We search 9 crystals of space group Pm-3m that contain oxygen for one with a shear modulus of 31.65 GPa to within 1.00 GPa, running HSE06 calculations in the unnamed plane-wave code one candidate at a time. Here is the mean nearest-neighbour distance of each candidate, as found in earlier calculations.

| candidate | mean nearest-neighbour distance (Å) |
|---|---|
| Y3InO | 2.5804 |
| Y3GaO | 2.5364 |
| Y3MgO | 2.6164 |
| Ba3GaO | 2.9452 |
| Y3AlO | 2.5517 |
| La3YO | 2.8133 |
| La3GaO | 2.7087 |
| La3ScO | 2.7771 |
| Sc3CuO | 2.3484 |

Earlier results give us a hint for crystals of space group Pm-3m that contain oxygen. Those whose mean nearest-neighbour distance is larger mostly have a shear modulus that is lower, so we pick candidates with that in mind.

The search begins with Y3MgO, which gives 52.42 GPa.

Since the result is above the target, we pick a crystal with a larger mean nearest-neighbour distance, namely La3YO (2.8133 Å). It gives 27.75 GPa.

A linear estimate from the last two results points to a mean nearest-neighbour distance near 2.7822 Å. Among those left, La3ScO is closest with 2.7771 Å, and its result is 31.41 GPa.

This crystal is the one we were looking for, and the search stops here.